Question: which of 13 crystals with the cubic perovskite structure that contain oxygen reaches a shear modulus of 130.31 GPa, within 3.00 GPa? Candidates are taken one by one and calculated with PBEsol in VASP.

From previous calculations, the formation energies of the candidates are:

| candidate | formation energy (eV/atom) |
|---|---|
| SrSnO3 | -2.31 |
| AgWO3 | -1.49 |
| KTaO3 | -2.76 |
| KNbO3 | -2.64 |
| KBiO3 | -1.17 |
| SrMnO3 | -2.35 |
| TiSnO3 | -2.32 |
| GaBiO3 | -1.46 |
| SrGeO3 | -2.35 |
| YGaO3 | -2.57 |
| ScInO3 | -1.85 |
| BaFeO3 | -2.05 |
| CaSnO3 | -2.19 |

Earlier results for crystals with the cubic perovskite structure that contain oxygen show that those with a higher formation energy mostly have a lower shear modulus. This guides the choice of the next candidate.

Candidate 1 is TiSnO3. The calculation gives 92.76 GPa. The value falls short, so the next choice is KTaO3, with a lower formation energy of -2.76 eV/atom. It comes out at 128.94 GPa. So this crystal meets the target 130.31 GPa, and no further candidates need to be checked.